Target: a minimum direct gap of 0.745 eV, within 0.050 eV, among 12 crystals that contain indium. Candidates were calculated one by one with PBE in CP2K.

The table lists the known mean atomic mass of every candidate.

```
candidate           mean atomic mass (u)
ScInO3 (C2/m)                       41.6
GaIn2P3 (I-4m2)                     65.4
Hf2InAgO6 (I-42m)                   67.6
ZnAlInO4 (R3m)                      38.7
In2MoO6 (P4_2/mnm)                  46.8
Sc2GaInN4 (Pmm2)                    41.3
Al2InSb3 (P3m1)                     89.0
VInC2 (P6_3mc)                      47.4
InAgMo2O8 (I-4)                     45.2
YInN2 (C2/m)                        57.9
Al4GaIn2N7 (Imm2)                   36.1
YSc2InN4 (I-4m2)                    43.7
```

Earlier results for crystals that contain indium suggest that the minimum direct gap is mostly smaller where the mean atomic mass is higher, and the search uses this as a guide.

For VInC2, the first candidate, the minimum direct gap is 0.671 eV.

That is too low, so next is a crystal with a lower mean atomic mass: InAgMo2O8, at 45.2 u. It gives 0.834 eV.

Too high. A higher mean atomic mass should help, so In2MoO6 (46.8 u) comes next, giving 0.721 eV.

This crystal matches the target of 0.745 eV, and the search stops.